## Which biaxial strain in the (0001) plane gives Ti4CrN5 (R-3m) the volume per atom we want?

Calculations with SevenNet-0, run in SevenNet, are used here to find the biaxial strain in the (0001) plane that brings the volume per atom of Ti4CrN5 (R-3m) to 9.727 Å³ within 0.006 Å³. Here the choice is restricted: a run can be set up at 0, +0.5, +1 and +1.5 %, but nowhere else.

The first run, at 0 %, gives 9.601 Å³. The result so far is too low, and physics points the way: stretching a crystal usually gives it more volume. Moving accordingly to +0.5 % gives 9.643 Å³. Going by a straight line through the last two runs, the target should be near +1.50 %. The nearest setting, +1.5 %, produces 9.726 Å³. That is within the tolerance, so the search ends after three runs.